**Search over pressure for a wanted band gap of O (P4_2/mnm)**

For O (P4_2/mnm), the pressure was sought at which the band gap equalled 4.36 eV to within 0.09 eV. The runs used sX-LDA in VASP 6.6.1. These calculations started from structures that had already been relaxed with HSE06+D3. The workflow allowed runs at 0, 2, 4, 6 and 8 GPa and at no other settings.

At 8 GPa, the first run gave 4.11 eV. A value that was too low came from the first run, which had used the setting at the end of the range. The search therefore continued with 6 GPa on the only side left, and this run gave 4.37 eV. This met the tolerance, and no further runs were needed. In total, two runs were made. The runs, interpolated, gave about 6.08 GPa as the setting for exactly 4.36 eV.